Which of 11 crystals of space group R3 has a band gap of 0.995 eV, within 0.200 eV? To answer this, the band gap is calculated for one candidate at a time with PBE in CP2K 2026.2. Each structure had first been relaxed with PBEsol.

Each candidate is listed below together with its mean atomic mass, which is already known.

| candidate | mean atomic mass (u) |
|---|---|
| ScMn2BiO6 | 45.98 |
| Li7VO6 | 13.97 |
| ZrFe2PbO6 | 50.61 |
| NaLiZrMoO6 | 31.31 |
| Mn3SeO6 | 33.98 |
| YSc3O6 | 31.98 |
| Sn3TeSe3S2 | 87.20 |
| Li7TaO6 | 23.25 |
| MgZn5S6 | 45.30 |
| GaInSn2O6 | 51.80 |
| Li7NbO6 | 16.96 |

For crystals of space group R3, previous results indicate that the mean atomic mass and the band gap tend to move in opposite directions, a higher mean atomic mass mostly accompanying a smaller band gap. The next candidate is chosen with this in mind. The first calculation, for MgZn5S6, yields 2.353 eV. Too high, so the search moves to a higher mean atomic mass. GaInSn2O6, at 51.80 u, yields 0.895 eV. The target is reached with GaInSn2O6, at 0.895 eV.